At which biaxial strain in the (001) plane does the volume per atom of TiO2 (I4_1/amd) come to 10.997 Å³, within 0.008 Å³? We answer this with LDA runs in CP2K 2026.2. The only settings we can calculate are -1.6, -0.8, 0, +0.8 and +1.6 %.

We start at 0 % and get 11.028 Å³. The value so far is too high. Since stretching a crystal usually gives it more volume, the next run moves to −0.8 %, which gives 10.997 Å³. That lies close enough to 10.997 Å³, and the search ends after two runs.